At which biaxial strain in the (0001) plane does AlGaO3 (R3c) have a volume per atom of 9.04 Å³, to within 0.02 Å³? We address this with LDA calculations in VASP. Runs were possible only at the settings 0, +1.2, +2.4 and +3.6 %.

We begin at +3.6 %. The result is 9.33 Å³. The result so far is too high. It is known that stretching a crystal usually gives it more volume. The next run therefore uses +2.4 %. It gives 9.18 Å³. The last two runs suggest, on a straight line, a setting of about +1.3 %. The closest available choice is +1.2 %, which gives 9.04 Å³. The result is within the tolerance. No further runs are needed.

For reference, every run from this screening is given below. The rows follow the order of execution.

| strain (%) | volume per atom (Å³) |
|---|---|
| 3.6 | 9.33 |
| 2.4 | 9.18 |
| 1.2 | 9.04 |